Finding the biaxial strain in the (0001) plane that gives Sn3Se5S (R3) a chosen minimum direct gap

Here the task is to find the biaxial strain in the (0001) plane that brings the minimum direct gap of Sn3Se5S (R3) to 1.39 eV, with a tolerance of 0.01 eV. The runs are done with HSE06@PBE in GPAW. Before these calculations, the structures had been relaxed with another method, namely PBE+D3(BJ). Runs are possible at -1.5, -0.75, +0.75 and +1.5 %, and at no other settings.

I begin at -1.5 %, which gives 1.42 eV. My first run used a setting at one end of the range, and the value came out too high. That leaves settings on one side only, so I try -0.75 % next, which gives 1.39 eV. That is within the tolerance, so I stop here.